**Crystals that contain sulfur and the search for a wanted band gap**

Using HSE06@PBE in GPAW, we calculate the band gap of 15 crystals that contain sulfur one after the other until one reaches 0.566 eV within 0.090 eV. Before these calculations, we relax the crystal structures with PBEsol.

The following table lists the mean atomic mass of each candidate, which is known beforehand.

| candidate | structure | mean atomic mass (u) |
|---|---|---|
| WSO6 | P4mm | 39 |
| MgCdHgS3 | P3m1 | 72 |
| La4SeS3O4 | Cm | 66 |
| Pb5Se3S2 | C2/m | 134 |
| Li8S3O | Pm-3m | 14 |
| CdS | P6_3mc | 72 |
| ZrSn3S8 | R-3m | 59 |
| RbYS2 | R-3m | 60 |
| Rb2S | Pnma | 68 |
| ZrSnS4 | I-4 | 56 |
| BeCd2SeS2 | Imm2 | 63 |
| Cd3HgTe3S | R3m | 119 |
| CdS | zinc blende | 72 |
| Cs2S3 | Cmc2_1 | 72 |
| Cd5PbTeSe2S3 | Cm | 96 |

The choice of the next candidate follows a trend seen in earlier results for crystals that contain sulfur: a higher mean atomic mass mostly comes with a smaller band gap.

We take WSO6 first and obtain a band gap of 3.127 eV. Too high a value calls for a higher mean atomic mass. With 134 u, Pb5Se3S2 fits, and its calculation yields 0.584 eV. With this crystal the search reaches its goal. It takes two runs in all.